Finding the strain along [0001] under uniaxial stress that gives MgZnO2 (P3m1) a wanted density

Here we search for the strain along [0001] under uniaxial stress that gives MgZnO2 (P3m1) a density of 4.18 g/cm³, within 0.01 g/cm³, using vdW-DF-C09 in SIESTA. The choice is limited to -3, -1.5, 0, +1.5 and +3 %, the only settings at which runs can be made.

The search begins at 0 %, which gives 4.22 g/cm³. Because stretching a crystal usually lowers its density, a value that is too high points to +1.5 %. That run gives 4.20 g/cm³. From the last two runs, a linear estimate puts the target at about +3.0 %. At +3 %, the nearest available setting, the result is 4.18 g/cm³. The result is within the tolerance, so no more runs are needed. The search took three runs.